Which biaxial strain in the (001) plane gives TaNbAsP (Imm2) a mean nearest-neighbour distance of 2.538 Å? We accept any result within 0.002 Å. To find out, we run PET-MAD-S 1.6 calculations in UPET 0.3.1. Keep in mind that only a few settings are available. They are -2, -1, 0, +1 and +2 %.

Our starting point is 0 %. There the calculation gives 2.550 Å. The current value is too high. Here the physics helps, since stretching a crystal usually moves its atoms apart. The next setting is therefore -1 %. It gives 2.539 Å. That is what we wanted. The target of 2.538 Å is reached within the tolerance, and the search ends after two runs.